**Exercise: choosing from crystals that contain chlorine by maximum zone-centre phonon frequency without LO shift**

We searched among 11 crystals that contain chlorine for one with a maximum zone-centre phonon frequency without LO shift of 491.67 cm⁻¹, within 20.00 cm⁻¹, calculating the maximum zone-centre phonon frequency without LO shift of one candidate at a time with MACE-MPA-0+D3(BJ) in MACE. Each candidate's volume per atom had been calculated earlier. The values were as follows.

| candidate | volume per atom (Å³) |
|---|---|
| AgCl (wurtzite) | 26.74 |
| La2I3Cl3 (Amm2) | 31.84 |
| Bi2IClO2 (Pmn2_1) | 22.40 |
| Au2ICl (P4mm) | 25.16 |
| CsRbPb2Cl6 (P4/mmm) | 36.41 |
| AlClO (Pmmn) | 15.49 |
| Mg2AsCl (P3m1) | 22.74 |
| CdCl2 (R-3m) | 24.74 |
| CuBiTeCl2 (Cmcm) | 24.85 |
| GaAgCl4 (C2/m) | 23.74 |
| HfNCl (R-3m) | 16.90 |

Earlier data on crystals that contain chlorine showed a larger volume per atom mostly paired with a lower maximum zone-centre phonon frequency without LO shift. The next candidate was chosen with this in mind.

The search started with Mg2AsCl. Its maximum zone-centre phonon frequency without LO shift was 322.05 cm⁻¹. Since the value was below the target, the search moved to a smaller volume per atom with HfNCl, at 16.90 Å³, which gave 610.00 cm⁻¹. The last value exceeded the target, so Bi2IClO2, with its larger volume per atom of 22.40 Å³, was calculated next, giving 482.07 cm⁻¹. The result was within the tolerance of the target, which identified this crystal as the one sought.